# Selecting one of the crystals of space group C2/m that contain sulfur by its mean nearest-neighbour distance

I want to find which of the 11 crystals of space group C2/m that contain sulfur reaches a mean nearest-neighbour distance of 2.9441 Å, within 0.0200 Å. To answer this I calculate one candidate at a time with PBEsol in VASP.

The mean atomic mass is already known for every candidate and is listed below.

| candidate | mean atomic mass (u) |
|---|---|
| NbCuS3 | 50.53 |
| ZrTi2MoS8 | 44.95 |
| Sn4TeSe2S | 99.06 |
| Sb4Te3S3 | 96.60 |
| Pb6Te2SeS3 | 139.46 |
| YAg2PS4 | 57.98 |
| NaTlSb2S4 | 74.89 |
| Sn2Pb3Se2S3 | 111.31 |
| CrAgS2 | 56.00 |
| SnPb5Se3S3 | 123.98 |
| ZrTi2SnS8 | 46.85 |

Earlier results for crystals of space group C2/m that contain sulfur show that those with a higher mean atomic mass mostly have a larger mean nearest-neighbour distance. I used this to guide the choice.

First run: ZrTi2MoS8, giving 2.4204 Å. Since the result is below the target, I picked a crystal with a higher mean atomic mass: Sn2Pb3Se2S3, at 111.31 u. It gives 2.9088 Å. Linear estimate from the last two results: a mean atomic mass of about 116.11 u. Nearest remaining candidate: SnPb5Se3S3, with 123.98 u. Result: 2.9512 Å. This crystal meets the criterion, so I stopped after three runs.